This run series determines the pressure at which the mean nearest-neighbour distance of PtMo3 (Pm-3n) reaches 2.582 Å, within 0.003 Å. Each run is an LAK calculation in VASP. Calculations are restricted to the settings 0, 5, 10 and 20 GPa.

The search starts at 10 GPa. The result is 2.567 Å. The current value is too low. It is known that pressure usually brings the atoms closer together. The search therefore moves to 0 GPa, which gives 2.598 Å.

The linear estimate through the two latest points is 5.2 GPa. Rounded to an available setting, this is 5 GPa. The calculation there gives 2.582 Å. The target of 2.582 Å is reached within the tolerance. The search stops after three runs.

Each run of the workflow has one row in the table below. The rows keep the order of the runs.

```
pressure (GPa)	mean nearest-neighbour distance (Å)
10	2.567
0	2.598
5	2.582
```